For CoNiGe2 (Pmc2_1), the question is which biaxial strain in the (100) plane gives an in-plane stress of −2.25 GPa, within 0.40 GPa. Calculations with r2SCAN, run in the unnamed plane-wave code, are used to answer it. For this question, results exist at -2, -1, +1 and +2 % only.

The search starts at +1 %, and the value there is 1.69 GPa.

The value so far is too high. Since more stretching needs more tensile stress, the next setting to try is −1 %, which gives −2.32 GPa.

The value is within the tolerance, which completes the search after two runs.